**Finding the pressure that gives SiC (zinc blende) its target density**

The question for SiC (zinc blende) is at which pressure its density reaches 3.29 g/cm³, within 0.01 g/cm³. We are answering it with PBE calculations in VASP. The available settings are 0, 2, 4 and 8 GPa, and nothing in between can be run.

The first run, at 0 GPa, gives 3.17 g/cm³. Our current value is too low, and pressure raises the density. That tells us which side to search, so the next setting was 2 GPa, giving 3.20 g/cm³. Following a straight line through the last two runs, the target should be near 8.0 GPa. At 8 GPa, the nearest setting available, we get 3.29 g/cm³. This is close enough to the target of 3.29 g/cm³, and we stop after three runs.